This search looks for the share of In replaced by Ga that brings the density of ScIn3O6 (R3) to 6.435 g/cm³, with a tolerance of 0.040 g/cm³, using PBEsol calculations run in VASP. The calculations are restricted to the following settings: 0, 33.3, 66.7 and 100 %.

We begin at 100 %, which yields 5.702 g/cm³. Since the value from the first run is too low and that run already used the end of the range, every remaining candidate lies on one side. The next candidate, 33.3 %, gives 6.250 g/cm³. A straight line through the last two runs reaches the target at about 11 %. The nearest available setting is 0 %, which gives 6.449 g/cm³. Since this matches the target of 6.435 g/cm³ within the tolerance, no further runs are needed.